**Choosing the strain along [100] under uniaxial stress for a wanted minimum optical phonon frequency of GeSnO4 (Cmmm)**

Which strain along [100] under uniaxial stress brings the minimum optical phonon frequency of GeSnO4 (Cmmm) to 75 cm⁻¹, within 1 cm⁻¹? AM05 calculations in SIESTA give the answer. Settings are limited to 0, +0.5, +1 and +1.5 %.

The search starts at 0 %, which gives 58 cm⁻¹. The opening run took the outermost setting and fell short of the target. This leaves a single direction open. Moving to +0.5 % gives 61 cm⁻¹. The last step went the right way but not far enough, so the next run goes further, to +1 %: 65 cm⁻¹. Right direction, not far enough. Next is +1.5 %, which gives 75 cm⁻¹. That is close enough to the target of 75 cm⁻¹, and the search stops after four runs.